## Search over biaxial strain in the (001) plane for a target mean nearest-neighbour distance of Al4Ni3Ag (Cmmm)

The aim is a mean nearest-neighbour distance of 2.550 Å for Al4Ni3Ag (Cmmm), within 0.001 Å, and the biaxial strain in the (001) plane needed for it is determined by calculation (CHGNet 0.3.0, the chgnet package). The choice of setting is confined to -1.5, -0.75, 0, +0.75 and +1.5 %, as runs cannot be performed anywhere else.

A first run was made at 0 %, giving 2.557 Å. Because stretching a crystal usually moves its atoms apart, a value that is too high indicates on which side the next setting should lie. The run is therefore made with -1.5 %. It gives 2.541 Å. A straight line through the last two runs reaches the target at about -0.66 %. The nearest available setting, -0.75 %, was run next and gave 2.550 Å. As the target is reached within the tolerance, the search is stopped. Three runs were made in all.